Films that contain oxygen screened for a target electron affinity

Which of the 15 films that contain oxygen reaches an electron affinity of 5.417 eV, within 0.100 eV? The candidates are calculated in turn with PBEsol, using Quantum ESPRESSO 7.5. Earlier calculations give the band gap for each candidate, as shown below.

```
candidate        crystal structure    film  band gap (eV)
SrBi2O6(11-20)               P-31m   8.4 Å            0.7
AlGaHgO4(11-20)                R3m   7.8 Å            1.3
InCuO2(11-20)             P6_3/mmc   8.3 Å            0.3
SrCaTi2O6(100)               I-42m  10.8 Å            2.6
AlInO3(10-10)             P6_3/mmc   5.6 Å            1.6
ZrO2(100)                     C2/m  12.6 Å            4.3
Al3Cu2AgO6(100)               C2/m  12.9 Å            0.5
TiSiO4(100)                   C2/m  13.3 Å            1.5
ZrHfO4(010)                     Pc  15.1 Å            3.5
Li3Al2GaO6(100)               C2/m   4.3 Å            2.3
Ag2CO3(001)                 P2_1/m  14.8 Å            0.8
YNbO4(010)                    C2/c  16.4 Å            3.3
Ti2O3(100)                    Pnma   3.9 Å            0.4
Si2N2O(110)                 Cmc2_1   4.7 Å            3.4
NbAlO4(100)                   C2/m   5.8 Å            3.7
```

In earlier results for films that contain oxygen, the band gap and the electron affinity mostly move in opposite directions: a larger band gap goes with a smaller electron affinity. This is used to select the next candidate.

For ZrO2(100), taken first, the result is 2.877 eV. The value is below the target, which points to a smaller band gap. Accordingly, Ag2CO3(001) (band gap 0.8 eV) is calculated and gives 5.422 eV. The result falls within the tolerance, and the search among the crystals stops here after two runs.